Which of 16 point defects in crystals that contain tin has a maximum gap near the Fermi level of 0.71 eV, to within 0.04 eV? To answer this, the maximum gap near the Fermi level is calculated for one candidate at a time, with PBEsol in GPAW 26.7.0.

Previous calculations provide the distance to the site's neighbours of each candidate, and the table below gathers them together.

| candidate | crystal structure | defect | mean distance to neighbours (Å) |
|---|---|---|---|
| SnSiO4 | Cmmm | 12.5% F, +1% biaxial strain in the (001) plane | 1.980 |
| SiSnC2 | P3m1 | Sb-doped, cell of 36 atoms | 2.079 |
| Si3GeSn | Cm | Bi-doped, cell of 30 atoms | 2.686 |
| Si5SnC6 | R3 | 20% In | 2.156 |
| SnS2 | Fd-3m | 25% Al | 2.423 |
| Cu2ZnSnS4 | I-4 | 25% Cl | 2.594 |
| Ge5SnN8 | R-3m | O-doped, cell of 28 atoms | 2.110 |
| CrCuSnS4 | Imma | Hf-doped, cell of 28 atoms | 2.517 |
| GeSnO4 | Cmmm | Bi-doped, cell of 24 atoms | 2.164 |
| GeSnTeSe | R3m | Au-doped, cell of 28 atoms | 2.564 |
| TiSn4S10 | – | 10% Cl, sheet | 2.647 |
| HfSn2SeS5 | – | 6.67% P, sheet | 2.558 |
| Si14GeSn | P-42m | Sb-doped, cell of 32 atoms | 2.588 |
| SnC | zinc blende | Al-doped, cell of 32 atoms | 2.053 |
| Si4Ge5Sn | Cm | Bi-doped, cell of 30 atoms | 2.728 |
| Ge4SnTe4Se | Cm | P-doped, cell of 30 atoms | 2.676 |

The choice is guided by earlier results for point defects in crystals that contain tin, in which those with a larger distance to the site's neighbours mostly have a smaller maximum gap near the Fermi level.

Starting with Sb-doped SiSnC2, we obtain a maximum gap near the Fermi level of 0.79 eV.

The result is above the target. We therefore move to a larger distance to the site's neighbours and take Si5SnC6 with 20% In (2.156 Å), which gives 1.98 eV.

The result for Si5SnC6 with 20% In moved away from the target, against the rule of thumb, so distance to the site's neighbours is not all that counts. The search goes on. As the result lies above the target, the next choice is Bi-doped Si3GeSn, with a larger distance to the site's neighbours of 2.686 Å. It gives 0.33 eV.

Assuming a straight line through the last two results gives an estimated distance to the site's neighbours of 2.564 Å. Of the candidates still open, Au-doped GeSnTeSe, with 2.564 Å, is closest. It gives 0.26 eV.

This goes against the rule of thumb: Au-doped GeSnTeSe lies further from the target than before. Distance to the site's neighbours is therefore not all that matters, and we carry on. As the result lies below the target, the next choice is SnS2 with 25% Al, with a smaller distance to the site's neighbours of 2.423 Å. It gives 0.74 eV.

Since this agrees with 0.71 eV, the crystal sought has been found, after five runs.